**Search over share of O replaced by S for a target lattice parameter b in Si2SnO6 (C2)**

Calculations with PBEsol in VASP determine at which share of O replaced by S the lattice parameter b of Si2SnO6 (C2) comes to 4.8600 Å within 0.0300 Å. The available settings are limited to 0, 50, 83.3 and 100 %.

The search begins at 83.3 %, which gives 5.4715 Å.

The result lies above the target, so we probe 0 % to see which way the value moves. This run gives 4.8687 Å.

The search therefore ends after two runs, since the result falls within the tolerance.